Searching sheets that contain oxygen for a target work function

Which of 8 sheets that contain oxygen has a work function of 7.51 eV, within 0.10 eV? To find out, we calculate the work function with PBE+D3(BJ) in GPAW for one candidate after another.

For each candidate, the mean nearest-neighbour distance from earlier calculations is as follows.

<table>
<tr><th>candidate</th><th>form</th><th>mean nearest-neighbour distance (Å)</th></tr>
<tr><td>TiBrO</td><td>2 layers</td><td>2.1805</td></tr>
<tr><td>NbWO4</td><td>2 layers</td><td>2.0349</td></tr>
<tr><td>TaNbO4</td><td>single layer</td><td>2.0255</td></tr>
<tr><td>FeCoO4</td><td>2 layers</td><td>1.8828</td></tr>
<tr><td>VOF</td><td>2 layers</td><td>1.9679</td></tr>
<tr><td>CuSnO2</td><td>2 layers</td><td>2.0267</td></tr>
<tr><td>MnCo2O6</td><td>2 layers</td><td>1.8827</td></tr>
<tr><td>CoO2</td><td>2 layers</td><td>1.8775</td></tr>
</table>

The choice is guided by what earlier results show for sheets that contain oxygen: where the mean nearest-neighbour distance is larger, the work function is mostly smaller. For the first candidate, CoO2, the work function comes out as 7.64 eV. Since the result exceeds the target, the next choice is FeCoO4, whose mean nearest-neighbour distance of 1.8828 Å is larger. It yields 7.48 eV. This crystal is the one the search was for. It took two runs to find it.